Selection from crystals of three elements by transverse speed of sound

Among 15 crystals of three elements, a transverse speed of sound of 3.4 km/s (tolerance 0.1 km/s) is sought. Each candidate is calculated in turn with PET-OMAD-S using UPET.

The table lists the mean nearest-neighbour distance of every candidate, taken from earlier calculations.

| candidate | mean nearest-neighbour distance (Å) |
|---|---|
| Ta4BC (P4/mcc) | 2.400 |
| Si6GeC7 (R3m) | 1.893 |
| TiTaW2 (Pmmm) | 2.752 |
| Al2CuAg (P-6m2) | 2.610 |
| SrAuO2 (P4/mmm) | 2.245 |
| Mg6Se5S (Cm) | 2.529 |
| AlGa3Ir4 (Im-3m) | 2.608 |
| Al2AsN (P3m1) | 2.053 |
| Tl3BiSe3 (R3m) | 2.869 |
| NaScSe2 (R-3m) | 2.765 |
| ScGaNi2 (Heusler) | 2.581 |
| TaAl2B6 (R-3m) | 1.951 |
| RbLuS2 (R-3m) | 2.841 |
| MgZnO2 (P4/mmm) | 2.116 |
| Nb2SiN (P4/mmm) | 2.380 |

The choice follows a trend seen in earlier results for crystals of three elements: where the mean nearest-neighbour distance is larger, the transverse speed of sound is mostly lower.

First calculated: NaScSe2, at 2.6 km/s. Too low. The next choice is ScGaNi2, whose mean nearest-neighbour distance is smaller at 2.581 Å. It yields 2.5 km/s. The result for ScGaNi2 moved away from the target, against the rule of thumb. Mean nearest-neighbour distance alone does not decide the outcome. The search continues. Since the value is below the target, a candidate with a smaller mean nearest-neighbour distance follows: Nb2SiN, at 2.380 Å. Result: 3.5 km/s. It matches the target of 3.4 km/s. Search complete after three runs.